## Screening crystals that contain arsenic by band gap

Using PBE in GPAW 26.7.0, the band gap was calculated for one candidate at a time, to find which of 9 crystals that contain arsenic reaches 0.402 eV, within 0.040 eV. The candidates are listed below together with their mean atomic mass, which was already available.

```
candidate              mean atomic mass (u)
Al3Ga3Bi2Sb3As (Cm)                   95.69
TiCoAs (half-Heusler)                 60.57
NiAsSe (P2_13)                        70.86
NaFe2As2 (I4/mmm)                     56.90
RbKMg4As2S2 (C222)                    43.58
AlSb2As3 (P3m1)                       82.54
Al2GaInSb2As2 (Cc)                    78.98
AlGa2As3 (Cc)                         65.20
CoPtAsI (P3m1)                       113.96
```

Within crystals that contain arsenic, the mean atomic mass and the band gap have mostly moved in opposite directions in earlier results: a higher mean atomic mass, a smaller band gap. That helps decide where to look.

Starting with AlSb2As3, the calculated band gap is 0.000 eV. Too low, so we looked for a lower mean atomic mass. The choice is AlGa2As3, whose mean atomic mass is 65.20 u, and the result is 0.688 eV. The last two results, joined by a straight line, suggest a mean atomic mass of about 72.41 u. The nearest candidate still available is NiAsSe at 70.86 u. It gives 0.000 eV. The search aimed at 0.402 eV and ends here without a hit. The results so far, together with the rule used to choose candidates, put the mean atomic mass of the wanted crystal between 65.20 u and 70.86 u. No untried candidate lies in that window. Of the crystals computed, AlGa2As3 came closest, with 0.688 eV.